Looking through crystals that contain aluminium for the required elastic constant C11

Among 12 crystals that contain aluminium, I am looking for one with an elastic constant C11 of 307.77 GPa, within 9.00 GPa. I calculate the elastic constant C11 one candidate at a time with PBEsol in SIESTA. Earlier calculations already provide the formation energy of each candidate. I list these values here.

| candidate | structure | formation energy (eV/atom) |
|---|---|---|
| Al2GaP3 | I-4m2 | -0.5167 |
| Al3CuP2Se2 | P-4m2 | -0.5573 |
| ScAlN2 | P4/mmm | -1.7891 |
| Al2In | CdI2 type | 0.1437 |
| Al2BiAs | P-4m2 | -0.1137 |
| TiAlAu | half-Heusler | -0.4117 |
| Li2AlAg | F-43m | -0.2580 |
| AlIn2Sb3 | P-3m1 | -0.0004 |
| HfAlAu | half-Heusler | -0.5079 |
| Al2NiRu | P4/mmm | -0.6823 |
| TiAl | P4/mmm | -0.4132 |
| Sr5AlIn4 | P4/mmm | -0.4674 |

I used a trend from earlier results for crystals that contain aluminium. Those with a higher formation energy mostly have a lower elastic constant C11. The first calculation, for HfAlAu, gives 211.73 GPa. The value is below the target. I therefore chose Al2NiRu, with its lower formation energy of -0.6823 eV/atom, and got 303.31 GPa. This crystal is the one that matches the target of 307.77 GPa, so the search is complete.